Target: an electron affinity of 1.183 eV (tolerance 0.010 eV) for LiCl (rock salt), to be reached by adjusting the thickness of a film with (110) faces. Method PBE+D3, code GPAW. Geometries were taken from a prior relaxation with PBEsol. Runs are possible at 5.4, 9, 12.6 and 16.1 Å only.

The search begins at 5.4 Å, which gives 1.384 eV.

The value from the first run, taken at a range limit, exceeds the target. The search continues on the one open side with 12.6 Å, which gives 1.154 eV.

The results at 5.4 Å and 12.6 Å lie on either side of the target. A run at 9 Å gives 1.190 eV.

That meets the target of 1.183 eV. Search complete.